Pressure as a route to a target lattice parameter c in Si3GeC4 (Pmm2)

At which pressure does the lattice parameter c of Si3GeC4 (Pmm2) reach 12.17 Å, within 0.01 Å? Calculations with rev-vdW-DF2 in VASP answer this. Runs could be performed at 0, 1, 2 and 4 GPa and at no other settings.

Starting at 0 GPa, the value obtained is 12.22 Å. Here the value was too high, and pressure usually shortens the lattice parameters. The next setting chosen on that basis was 2 GPa, giving 12.12 Å.

The last two runs, joined by a straight line, point to about 1.0 GPa. The closest available setting, 1 GPa, gives 12.16 Å. Since this is within the tolerance of the target value, the search was complete after three runs.